The aim is to find the biaxial strain in the (001) plane at which the band gap of SiO2 (C2/c) reaches 7.815 eV, within 0.010 eV. This is determined by calculations with HSE06@PBE in GPAW. Prior to these calculations, all structures were relaxed with PBEsol. The set of admissible settings is restricted to -4.5, -3, -1.5 and 0 %.

An initial calculation at 0 % yields 7.612 eV. At the extreme setting used first, the computed value is too low. The remaining settings lie on a single side, and -3 % is taken next. It gives 7.814 eV. The run at -3 % gives 7.814 eV, which satisfies the target of 7.815 eV. The search is complete after two runs.